**The change in volume per atom of point defects in crystals that contain selenium and the search for a target value**

We look among 10 point defects in crystals that contain selenium for one with a change in volume per atom of -0.42 %, within 0.06 %. The change in volume per atom is calculated with MACE-MPA-0+D3(BJ) in MACE, one candidate after another.

We begin from the distance to the site's neighbours of the candidates, taken from earlier calculations and given in the table that follows.

```
candidate   crystal structure                                                                defect  mean distance to neighbours (Å)
W3MoSe7S                 P3m1                                            Br-doped, cell of 48 atoms                             2.63
WMoSe4                  P-6m2                                             S-doped, cell of 24 atoms                             2.42
GaSe                 P6_3/mmc  Si-doped, −0.8% biaxial strain in the (0001) plane, cell of 32 atoms                             2.39
MoSe2                P6_3/mmc                                            As-doped, cell of 24 atoms                             2.55
W2TeSe3                  P3m1                                            Sb-doped, cell of 24 atoms                             2.75
HfSn2SeS5                P3m1                                            Br-doped, cell of 36 atoms                             2.86
GaIn3Se4                 P3m1                                            Te-doped, cell of 32 atoms                             2.80
ZnCdSeS                  P3m1                                            Cl-doped, cell of 32 atoms                             2.65
ZrSnSe2S2                P3m1                                            Bi-doped, cell of 24 atoms                             2.75
Zn5HgSe3S3               P3m1                                                              6.67% Al                             2.41
```

For point defects in crystals that contain selenium, earlier results indicate that the change in volume per atom is mostly larger where the distance to the site's neighbours is larger. The choice of candidates follows this trend.

For Sb-doped W2TeSe3, the first candidate, the calculation yields 0.05 %.

Since the value is too high, we choose Br-doped W3MoSe7S, which has a smaller distance to the site's neighbours of 2.63 Å. The calculation yields 1.15 %.

For Br-doped W3MoSe7S the value has moved the wrong way, although the distance to the site's neighbours suggested otherwise. This is a reminder that the distance to the site's neighbours is only a rough guide, and the search continues. Since the value is too high, we choose Si-doped GaSe, which has a smaller distance to the site's neighbours of 2.39 Å. The calculation yields -0.38 %.

This is close enough to the target of -0.42 %, so this is the crystal we set out to find.